Using r2SCAN in the unnamed plane-wave code, I look for the share of Zr replaced by Ti at which ZrZnN2 (P3m1) reaches a refractive index of 3.197, within 0.030. Runs are available at 0, 33.3, 66.7 and 100 % and at no other settings.

The first run, at 66.7 %, gives 3.106. The value is below the target. To find the direction, I run a second point at 0 %, which gives 2.819. A linear estimate from the two latest runs gives about 88 %. The closest setting I can use is 100 %. It gives 3.277. I stop here without a hit. The target, 3.197, falls between the results for the adjacent settings 66.7 % and 100 %, and neither result is close enough. I record 100 % as the closest, with 3.277, and a linear estimate of about 84 % for the point where 3.197 would be reached.